This example asks at which strain along [001] under uniaxial stress the transverse strain of SiGe3Sn2N8 (Cm) equals -0.38 %, to within 0.05 %. We answer it by calculations in UPET 0.3.1 with PET-OMAD-S. Calculations are available only at the following settings: -2.4, -1.2, +1.2 and +2.4 %.

The search begins at +2.4 %, where the result is -0.52 %. The value so far is too low. Since a crystal that is stretched in one direction usually shrinks across it, the next setting should lie on the side this indicates, so we try +1.2 %. It gives -0.27 %. Since +1.2 % and +2.4 % are adjacent settings and their results bracket -0.38 % without either being close enough, no setting satisfies the target. The best we can do is +1.2 %, which gives -0.27 %. A straight line through the two results crosses the target near +1.7 %.